This search targets a minimum direct gap of 1.081 eV (within 0.040 eV) for In2SeS (P-6m2) by varying the biaxial strain in the (0001) plane. All runs use r2SCAN+D4 in VASP 6.6.1. The settings available to me were -1, 0, +1 and +2 %, and I have no results in between.

I begin at 0 %, where I find 1.006 eV.

This is too low, and a single run does not show which direction to take, so I run a second calculation at -1 %. It gives 1.199 eV.

No setting met the target. The target of 1.081 eV lies between the results for -1 % and 0 %, which are neighbouring settings, but neither result is within the tolerance. The closest is 0 %, with 1.006 eV. A linear interpolation between the two suggests the target would be reached at about -0.4 %.